## Which strain along [11-20] under uniaxial stress gives WS2 (P6_3/mmc) the transverse strain I want

Goal: a transverse strain of 0.3 % for WS2 (P6_3/mmc), within 0.1 %, by adjusting the strain along [11-20] under uniaxial stress. Calculations: MACE-MPA-0+D3(BJ), MACE. Runs are possible at -2.4, -1.2, +1.2 and +2.4 % and at no other settings.

I began with −2.4 % and got 0.6 %.
The result so far is too high. Since a crystal that is stretched in one direction usually shrinks across it, I moved to −1.2 %, which gives 0.3 %.
That is within the tolerance, so the search ends here.